Locating the strain along [100] under uniaxial stress at which PdPt3 (Cmmm) attains a prescribed mean nearest-neighbour distance

We ask what strain along [100] under uniaxial stress brings the mean nearest-neighbour distance of PdPt3 (Cmmm) to 2.7723 Å, allowing a deviation of 0.0010 Å. The answer is sought through calculations with CHGNet 0.3.0 in the chgnet package. At our disposal are runs at the settings -1, -0.5, 0, +0.5 and +1 % and at no others, and it is within this set that the answer has to be found.

A first calculation at 0 % yields 2.7935 Å. It is known that stretching a crystal usually moves its atoms apart. With the current value too high, this fixes the side on which the search must continue, and the run with −0.5 % returned 2.7860 Å. Taking the last two results as lying on a straight line gives an estimate of about −1.41 % for the target. The closest setting available is −1 %, where the calculation gives 2.7720 Å. This lies within the tolerance, and the search ends here.